The search concerns HfTiNbN3 (P3m1): which biaxial strain in the (0001) plane gives a mean nearest-neighbour distance of 2.171 Å, within 0.001 Å? It is carried out with PBE in GPAW 26.7.0. No settings other than -2.4, -1.6, -0.8 and 0 % are available for runs.

First, 0 % is tried, giving 2.188 Å. So far the result is too high. It is known that stretching a crystal usually moves its atoms apart. The next setting was therefore -1.6 %, which gave 2.177 Å.

The last two runs, joined by a straight line, point to about -2.47 %. At -2.4 %, the nearest available, 2.171 Å is obtained. This result lies within the tolerance, so no further runs are needed. Total: three runs.